In this example we search among 11 crystals that contain vanadium. The goal is a maximum lasting d-shell moment of 1.17 μB, within 0.09 μB. We run PBEsol+DMFT calculations in w2dynamics 1.1.5 on the bands of Quantum ESPRESSO 7.5, one candidate after another. The structures used here were not relaxed with the same method. They were relaxed beforehand with r2SCAN. The DMFT results are for the paramagnetic state at 600 K.

Before we start, let us look at what is known. Earlier calculations provide the maximum instantaneous d-shell moment of each candidate. The table lists them.

```
candidate  structure  max. instantaneous moment of a d shell (μB)
VB2           P6/mmm                                         1.76
V2S5            C2/c                                         2.42
V2GeC           C2/m                                         1.81
VCrB4           Pmma                                         2.15
VAg3          P4/mmm                                         3.16
V2Zn5Fe        P-4m2                                         2.37
TiV3W8         P-4m2                                         2.07
VCu3O4         I-42m                                         1.59
Nb2V2N5           Cm                                         1.73
KBaV2O6        Fm-3m                                         1.51
HfNbV2N4      P4/mmm                                         2.60
```

For crystals that contain vanadium, a larger maximum instantaneous d-shell moment mostly goes with a larger maximum lasting d-shell moment. Earlier results show this. It helps us pick the next candidate.

We start with V2GeC. The calculation gives 0.22 μB.

This result is too low. So we pick a crystal with a larger maximum instantaneous d-shell moment. We choose V2S5, whose maximum instantaneous d-shell moment is 2.42 μB. It gives 1.96 μB.

A linear estimate from the last two results places the target near a maximum instantaneous d-shell moment of 2.14 μB. The closest remaining candidate is VCrB4, at 2.15 μB, giving 1.08 μB.

This crystal fits. The search is over.